Sought: the pressure at which the density of Al2B3PN4 (Cm) reaches 2.690 g/cm³, within 0.010 g/cm³. This is answered by calculations with LDA in CP2K. No settings other than 0, 1.5, 3, 4.5 and 6 GPa are available for runs.

The first run is made at 4.5 GPa. Result: 2.859 g/cm³. So far the result is too high. It is known that pressure raises the density. The next setting was therefore 3 GPa, which gave 2.806 g/cm³.

A straight line through the two latest results meets the target at about -0.3 GPa. The setting 0 GPa is taken as nearest and gives 2.688 g/cm³. This result lies within the tolerance, so no further runs are needed. Total: three runs.